## Crystals of three elements screened for minimum direct gap

Target: a minimum direct gap of 1.83 eV, within 0.10 eV. Candidates: 13 crystals of three elements. Method: HSE06 in VASP, one candidate per run. All calculations used geometries relaxed beforehand with r2SCAN.

The following table lists the candidates with their mean atomic masses, which are known beforehand.

\begin{tabular}{lrr}
\hline
candidate & structure & mean atomic mass (u) \\
\hline
Sr3ZnO4 & Cmmm & 49 \\
TaRuAs & half-Heusler & 119 \\
CdPb4Te5 & I4/m & 158 \\
YCN & C2/m & 38 \\
TiZnF6 & R-3 & 28 \\
SrCu2O2 & I4\_1/amd & 49 \\
Cd2PbSe3 & P3m1 & 111 \\
ZrInAu & half-Heusler & 134 \\
Zn5CdTe6 & P31m & 100 \\
Ga3B2N5 & I-4m2 & 30 \\
Ga2AsP & Pmn2\_1 & 61 \\
Tl3AsSe3 & R3m & 132 \\
PbTiO3 & cubic perovskite & 61 \\
\hline
\end{tabular}

For crystals of three elements, earlier results indicate that a higher mean atomic mass mostly goes with a smaller minimum direct gap. The next candidate is chosen on this basis.

1. The first candidate is ZrInAu. Its minimum direct gap comes out as 0.89 eV.
2. Below target. Next is Cd2PbSe3, with a lower mean atomic mass (111 u). Result: 1.85 eV.

This is the required crystal. The search is complete after two runs.